Tuning the maximum zone-centre phonon frequency without LO shift of GeN2 (Pa-3) by biaxial strain in the (001) plane

To find the biaxial strain in the (001) plane that brings the maximum zone-centre phonon frequency without LO shift of GeN2 (Pa-3) to 977 cm⁻¹ (within 1 cm⁻¹), a series of r2SCAN calculations was run in the unnamed plane-wave code. Runs are available only at 0, +0.5, +1 and +1.5 %.

First, at 0 %: 984 cm⁻¹.

Too high at the extreme setting means every candidate left lies on one side of it. The next run uses +0.5 % and returns 977 cm⁻¹.

That is within tolerance of the target, so the search stops here.